## A search through crystals of space group Amm2 for a given effective hole mass

Among 9 crystals of space group Amm2, the search looks for one whose effective hole mass comes to 0.250 mₑ, give or take 0.060 mₑ, calculating candidates one by one with PBEsol in GPAW. Each candidate's band gap has been calculated before, and those values are collected below.

| candidate | band gap (eV) |
|---|---|
| PbZrO3 | 2.55 |
| Cs2CdSnBr5Cl | 0.47 |
| ZrTiPb2S6 | 0.44 |
| Si15Ge | 0.43 |
| Mg2CrWO8 | 2.59 |
| ZnCdHg2S4 | 0.31 |
| Al2Ga2SbAs3 | 0.34 |
| Al3InSb2As2 | 0.30 |
| KYHf2O6 | 4.01 |

Earlier results for crystals of space group Amm2 offer a useful guide: among them, a larger band gap mostly goes with a larger effective hole mass. That pattern shapes the choice of which candidate to try. First in line is KYHf2O6, with a calculated effective hole mass of 1.618 mₑ. Being too high, the result points towards a smaller band gap, so PbZrO3 is tried next. Its band gap is 2.55 eV, and it yields 0.563 mₑ. The value lies above the target. A smaller band gap is needed, and Cs2CdSnBr5Cl, with 0.47 eV, gives 0.216 mₑ. That is within the tolerance, so this crystal is the one the search was looking for, found after three runs.